# Picking a crystal by mean nearest-neighbour distance among crystals of space group Imm2 that contain nitrogen

Among 13 crystals of space group Imm2 that contain nitrogen, I looked for one with a mean nearest-neighbour distance of 2.120 Å, give or take 0.009 Å. Each candidate was calculated separately with r2SCAN in VASP.

For each candidate, the mean atomic mass is already available:

\begin{tabular}{lr}
\hline
candidate & mean atomic mass (u) \\
\hline
NbMoN2 & 54 \\
Al3Ga2AsN4 & 35 \\
TiMo3N2 & 61 \\
TaWN2 & 98 \\
Ti2VW3N6 & 65 \\
TiVMoN3 & 39 \\
Ti3Nb2C2N3 & 40 \\
GaB2N3 & 22 \\
Hf3MoN4 & 86 \\
AlIn2N3 & 50 \\
Ga3AsPN & 55 \\
TaNb2CN2 & 68 \\
HfTiCrN3 & 53 \\
\hline
\end{tabular}

For crystals of space group Imm2 that contain nitrogen, earlier results suggest that those with a higher mean atomic mass mostly have a larger mean nearest-neighbour distance too. That helps narrow down which candidate to try.

1. Starting with TaWN2, the calculated mean nearest-neighbour distance is 2.198 Å.
2. That's too high, so next is a crystal with a lower mean atomic mass: Hf3MoN4, at 86 u. It gives 2.217 Å.
3. Hf3MoN4 went in the opposite direction to what the mean atomic mass suggested, so the mean atomic mass is only a rough guide. Since the result is above the target, I picked a crystal with a lower mean atomic mass, TaNb2CN2 with 68 u, and got 2.166 Å.
4. The linear estimate from the last two results is a mean atomic mass of about 52 u. HfTiCrN3 comes closest among those left, with 53 u, and gives 2.120 Å.

It's within the tolerance, so this is the one. Total: four runs.